**Picking one of the films that contain indium by its surface energy**

Which of 8 films that contain indium has a surface energy of 1.25 J/m², within 0.04 J/m²? The surface energy is computed one candidate at a time with PBE in VASP 6.6.1. Here are the candidates with their mean nearest-neighbour distance, taken from earlier calculations:

| candidate | crystal structure | film | mean nearest-neighbour distance (Å) |
|---|---|---|---|
| InAgSe2(110) | I-42d | 6.6 Å | 2.58 |
| Sc3In2N5(100) | C2/m | 9.3 Å | 2.17 |
| Ga2In3As4P(11-20) | R3m | 6.3 Å | 2.53 |
| InCd3(10-10) | R-3m | 5.8 Å | 2.92 |
| In2Si2O7(110) | C2/m | 5.2 Å | 1.74 |
| In2O3(010) | Pbcn | 11.2 Å | 2.14 |
| InCuSe2(11-20) | R3m | 8.3 Å | 2.46 |
| Ga2In3(100) | I4/mmm | 3.4 Å | 3.05 |

The choice uses a trend from earlier results for films that contain indium: where the mean nearest-neighbour distance is larger, the surface energy is mostly lower.

First up: Ga2In3As4P(11-20), giving 0.51 J/m².

As the value fell short of the target, In2O3(010), whose mean nearest-neighbour distance is smaller at 2.14 Å, was calculated next and gave 1.24 J/m².

That is the one, so no further candidates need to be checked.